**Searching crystals that contain carbon for a target formation energy**

In this example we had 11 crystals that contain carbon and wanted to find one with a formation energy of 0.7570 eV/atom, within 0.0500 eV/atom. We calculated the formation energy with PET-OMat-S in UPET 0.3.1, one candidate at a time. For each candidate, the mean nearest-neighbour distance was available from earlier calculations, and we gathered these values into the table below.

```
candidate,mean nearest-neighbour distance (Å)
SiP2C (P2_1),1.8847
GeC4 (R3m),1.6382
Hf5NbCN5 (P3m1),2.2590
SiC (wurtzite),1.8930
TiSiC2 (P-4m2),1.9526
HfTaNbC3 (I4mm),2.2455
Si9SnC2 (Cm),2.0982
TiGe3C4 (P3m1),1.9967
Ti2SiC (Pmc2_1),2.1872
Si2Ge3C3 (R3m),2.0333
Cr4AlPbC2 (P-6m2),2.1997
```

Our choice was guided by earlier results for crystals that contain carbon. In those, a larger mean nearest-neighbour distance had mostly come with a lower formation energy.

We began with SiC and obtained a formation energy of -0.2573 eV/atom. The last value was too low, so we looked for a smaller mean nearest-neighbour distance. With 1.6382 Å, GeC4 fit, and it gave 0.7685 eV/atom. Its result fell within the tolerance of the target, and we ended the search after two runs.